Finding the biaxial strain in the (0001) plane at which the volume per atom of Li2TaNbS6 (R3) is 19.221 Å³, within 0.050 Å³, took several PBE calculations in VASP 6.6.1, which I describe below. I should add that I can only run the calculations at -2, -1, 0, +1 and +2 % and at nothing in between.

To begin with I tried 0 %, which gave 19.482 Å³. The value so far was too high, and since stretching a crystal usually gives it more volume, the next setting had to lie on the side that corrects this. I chose −2 %, which gave 18.991 Å³.

Drawing a straight line through the last two results puts the target at roughly −1.1 %. The closest setting I could use was −1 %, and there the result was 19.234 Å³. Since this lies within the tolerance, the search was complete after three runs.